## Searching crystals that contain indium for a chosen band gap

We have 16 crystals that contain indium. We want one with a band gap of 0.998 eV, give or take 0.080 eV. Each candidate is calculated separately with r2SCAN in VASP. All structures had been relaxed in advance. That relaxation used PBEsol, a different method. Here are the candidates with their mean atomic mass. These values are known in advance.

<table>
<tr><th>candidate</th><th>structure</th><th>mean atomic mass (u)</th></tr>
<tr><td>InAgSO</td><td>R3m</td><td>67.7</td></tr>
<tr><td>GaIn3O6</td><td>R-3</td><td>51.0</td></tr>
<tr><td>LiNb2InN4</td><td>I-4m2</td><td>45.5</td></tr>
<tr><td>GaIn3As2N2</td><td>Pmm2</td><td>74.0</td></tr>
<tr><td>Nb3In</td><td>Pm-3n</td><td>98.4</td></tr>
<tr><td>InCo3O6</td><td>R3</td><td>38.8</td></tr>
<tr><td>Al5InAs2P4</td><td>Cm</td><td>43.6</td></tr>
<tr><td>AlGa3InSb5</td><td>Pm</td><td>96.0</td></tr>
<tr><td>In2Bi</td><td>P6_3/mmc</td><td>146.2</td></tr>
<tr><td>Sc9AlIn2N12</td><td>C2/m</td><td>34.6</td></tr>
<tr><td>In3Sb2P</td><td>Imm2</td><td>103.2</td></tr>
<tr><td>In2B4P3N3</td><td>Cm</td><td>34.0</td></tr>
<tr><td>Zn2In2CdO6</td><td>R3m</td><td>51.7</td></tr>
<tr><td>InBO3</td><td>R-3c</td><td>34.7</td></tr>
<tr><td>Al7InSb2As2P4</td><td>Cm</td><td>51.3</td></tr>
<tr><td>GaInCu2O4</td><td>P2/m</td><td>47.0</td></tr>
</table>

For crystals that contain indium, a higher mean atomic mass mostly goes with a smaller band gap. Earlier results show this. It helps us pick the next candidate.

1. The first candidate is GaIn3O6. Its band gap comes out as 1.996 eV.
2. The value lies above the target. The next candidate should have a higher mean atomic mass. GaIn3As2N2 has 74.0 u, and it gives 0.000 eV.
3. A straight line through the last two results puts the target at a mean atomic mass of about 62.5 u. Of the remaining candidates, InAgSO comes nearest (67.7 u), and it gives 0.000 eV.
4. This result is too low. So we pick a crystal with a lower mean atomic mass. We choose Al7InSb2As2P4, whose mean atomic mass is 51.3 u. It gives 0.976 eV.

Here we have found the crystal we were looking for. No more candidates need checking.